The task is to identify, among 15 crystals of four elements, one with a Debye temperature of 575 K within 20 K. Calculations with PBEsol in VASP are carried out for one candidate at a time.

The candidates and their mean nearest-neighbour distances, as known from earlier calculations, are summarised below.

| candidate | structure | mean nearest-neighbour distance (Å) |
|---|---|---|
| ScGaIn2N4 | R-3m | 2.228 |
| LaSc2S4Br | P4/mmm | 2.559 |
| Ba2AuClO2 | R-3m | 2.391 |
| Ba2CuBrO2 | R-3m | 2.324 |
| TaV2CN2 | P3m1 | 2.093 |
| B4Sb2AsP | I-42m | 2.070 |
| NbCoRuMo | Pmmm | 2.667 |
| Be2SiSnSb4 | I-4 | 2.499 |
| GaInBiAs | Pmm2 | 2.612 |
| AlGaTlP3 | P3m1 | 2.394 |
| Sc2AgAsSe2 | I-4m2 | 2.579 |
| K2NaScF6 | Fm-3m | 2.226 |
| AlGa3InP5 | R3m | 2.370 |
| TiCd2SnO6 | R3 | 2.025 |
| Mg2CdSeS2 | Cmc2_1 | 2.479 |

For crystals of four elements, a larger mean nearest-neighbour distance has mostly been accompanied by a lower Debye temperature in earlier results. This relation is used to direct the search.

The first candidate is Mg2CdSeS2, whose Debye temperature comes out as 252 K.

Because the result is too low, a candidate with a smaller mean nearest-neighbour distance followed, namely B4Sb2AsP with 2.070 Å. The calculated value is 589 K.

This crystal meets the requirement, and the search is accordingly closed.